The aim is to find which of 13 crystals that contain aluminium has a mean nearest-neighbour distance of 2.358 Å, within 0.030 Å. The mean nearest-neighbour distance is calculated for one candidate at a time with PBEsol in the unnamed code. For all candidates the mean atomic mass is known in advance. The values are:

```
candidate              mean atomic mass (u)
Al5GaP6 (P3m1)                        32.54
Sc2Al2SiO8 (C2/m)                     23.07
Sc2AlInO6 (R3)                        32.77
TiAlNiAg (P4mm)                       60.35
AlW7 (Cmmm)                          164.23
Ba2Al3InO8 (P3)                       42.74
BaSr3Nb2Al2O12 (I4mm)                 41.60
AlGaS3 (R-3)                          38.58
ZrTiAl4O10 (Amm2)                     25.44
AlInB2P4 (Amm2)                       35.91
AlCoNiIr (Pmmm)                       84.21
Ti5Al2C3 (R-3m)                       32.93
Ta2AlW (P4_2/mmc)                    143.18
```

The choice was guided by earlier results for crystals that contain aluminium, in which a higher mean atomic mass mostly comes with a larger mean nearest-neighbour distance.

1. Starting with AlW7, the calculated mean nearest-neighbour distance is 2.711 Å.
2. The value exceeds the target. Next is AlCoNiIr, whose mean atomic mass is lower, at 84.21 u. The result is 2.559 Å.
3. Since the value is too high, the next candidate should have a lower mean atomic mass. TiAlNiAg (60.35 u) is chosen and gives 2.564 Å.
4. This result for TiAlNiAg does not follow the rule of thumb, as it is further from the target. Other factors besides mean atomic mass must matter. Because the result is too high, Al5GaP6 is calculated next, as its mean atomic mass of 32.54 u is lower. It gives 2.366 Å.

With this result the search is complete: this crystal is the one required.